We want to know the pressure for which the lattice parameter c of Al3Pt2 (P-3m1) comes to 5.41 Å within 0.01 Å. Calculations with EAM, carried out in LAMMPS 22 Jul 2025, will tell us. Keep in mind that runs are available only at 0, 4, 8, 12 and 16 GPa, so the answer has to be one of these values.

The first calculation, at 0 GPa, yields 5.47 Å.

Our current result is too high, and we know that pressure usually shortens the lattice parameters. This tells us which side of the range to search, and the next run, with 8 GPa, gives 5.35 Å.

If we draw a straight line through the two most recent results, it meets the target near 4.0 GPa. We therefore run at 4 GPa, the closest setting we can use, and get 5.41 Å.

The result is within the accepted tolerance, so we can stop.